## Biaxial strain in the (001) plane as a means to set the in-plane stress of KLaTi2O6 (Amm2)

We determine, with vdW-DF-C09 in SIESTA 5.4.2, the biaxial strain in the (001) plane at which KLaTi2O6 (Amm2) attains an in-plane stress of 3.362 GPa to within 0.800 GPa. The accessible settings are restricted to -2, -1, +1 and +2 %.

At -1 %, the result is -4.032 GPa. Because more stretching needs more tensile stress, a value that is too low points to +1 %. It gives 3.865 GPa. This meets the target of 3.362 GPa within tolerance, ending the search after two runs. An exact 3.362 GPa would follow at about +0.87 %, interpolated between runs.